### A search among crystals that contain gallium for a given Young's modulus

The goal is a Young's modulus of 153.42 GPa, within 5.00 GPa. We test 9 crystals that contain gallium one by one, using MACE-MPA-0 in MACE 0.3.16. The table lists the volume per atom of each candidate, taken from earlier calculations.

<table>
<tr><th>candidate</th><th>structure</th><th>volume per atom (Å³)</th></tr>
<tr><td>AlGa2In9As12</td><td>Cm</td><td>28.2</td></tr>
<tr><td>AlGaIn4Sb6</td><td>Pm</td><td>33.9</td></tr>
<tr><td>AlGaTlP3</td><td>Imm2</td><td>22.9</td></tr>
<tr><td>GaNi3</td><td>Cu3Au type</td><td>11.5</td></tr>
<tr><td>LiGaO2</td><td>P4/mmm</td><td>8.7</td></tr>
<tr><td>Ga2In4Sb2AsP3</td><td>Cm</td><td>27.9</td></tr>
<tr><td>Zr2Ti2Al3Ga</td><td>P2/m</td><td>17.6</td></tr>
<tr><td>Al2Ga4As5P</td><td>P1</td><td>23.2</td></tr>
<tr><td>AlGaIn2O4</td><td>P-6m2</td><td>13.0</td></tr>
</table>

Among crystals that contain gallium, those with a larger volume per atom mostly have a lower Young's modulus, according to earlier results. The search uses this trend.

A first calculation, for AlGa2In9As12, gives 58.18 GPa.

Below the target, the search moves to a smaller volume per atom and takes AlGaIn2O4 (13.0 Å³). This gives 166.28 GPa.

A straight line through the last two results puts the target at a volume per atom of about 14.8 Å³. Of the remaining candidates, Zr2Ti2Al3Ga comes nearest, at 17.6 Å³. It gives 155.46 GPa.

Zr2Ti2Al3Ga yields 155.46 GPa, which meets the target. The search ends here.